Search over biaxial strain in the (0001) plane for a target density in Ga2TeSe (R3m)

This record follows a search for the biaxial strain in the (0001) plane that brings the density of Ga2TeSe (R3m) to 5.222 g/cm³, within 0.010 g/cm³. All runs used PBE+D3(BJ) in VASP. Calculations are available only at the following settings: -2, -1, 0, +1 and +2 %.

The first run, at 0 %, gives 5.287 g/cm³. The value so far is too high. Since stretching a crystal usually lowers its density, the next run moves to +2 %, which gives 5.159 g/cm³.

A straight line through the two latest points meets the target at roughly +1.0 %, so the next run is at the nearest available setting, +1 %. It yields 5.221 g/cm³. This is within the tolerance, so the search stops here.